# Worked example: which of the crystals of space group I4/mmm has the wanted Fermi velocity

Problem: which of 8 crystals of space group I4/mmm has a Fermi velocity of 4.5 ×10⁵ m/s, within 0.3 ×10⁵ m/s? We calculate the Fermi velocity one candidate at a time, with PBE in VASP. For each candidate, the mean nearest-neighbour distance is known from earlier work. We list them here.

| candidate | mean nearest-neighbour distance (Å) |
|---|---|
| NbRu2Mo | 2.759 |
| TiAl2Ir | 2.680 |
| MgHg2 | 2.985 |
| Fe2NiPt | 2.610 |
| TiAl2Co | 2.628 |
| TiAl2Rh | 2.683 |
| NiCu2Ag | 2.629 |
| Al2Cd | 2.892 |

Among crystals of space group I4/mmm, a larger mean nearest-neighbour distance mostly goes with a higher Fermi velocity. This is known from earlier results. It helps us choose the next candidate. First we take MgHg2. Its Fermi velocity is 10.3 ×10⁵ m/s. This is too high. So we choose a crystal with a smaller mean nearest-neighbour distance: NbRu2Mo, with 2.759 Å. It gives 4.5 ×10⁵ m/s. This is within the tolerance. So this crystal is the one we were looking for.